### Screening crystals of three elements for a given band gap

Here 9 crystals of three elements are screened for a band gap of 3.33 eV, within 0.20 eV. The band gap of each candidate is computed separately with GLLB-SC in GPAW. The structures were not relaxed at the level used here. They were relaxed beforehand with PBEsol. The mean atomic mass of each candidate is already known and listed below.

```
candidate	mean atomic mass (u)
HfTiO4 (Pmma)	48
NaTlO2 (R-3m)	65
CaSb2O6 (P-31m)	42
TiSi3O8 (C222)	22
Ga2AsN (Cm)	57
Si3SnO8 (Fmm2)	28
BaPbS2 (R-3m)	102
MgGeN2 (I-42d)	31
Li3AgCl4 (Pm-3m)	34
```

Among crystals of three elements, a higher mean atomic mass mostly goes with a smaller band gap, as earlier results show. The search uses this to choose the next candidate.

1. The first candidate, HfTiO4, gives 5.95 eV.
2. The result is above the target. The next candidate, BaPbS2, has a higher mean atomic mass of 102 u and gives 3.34 eV.

The result meets the target of 3.33 eV within the tolerance. This crystal is the one sought, and the search ends after two runs.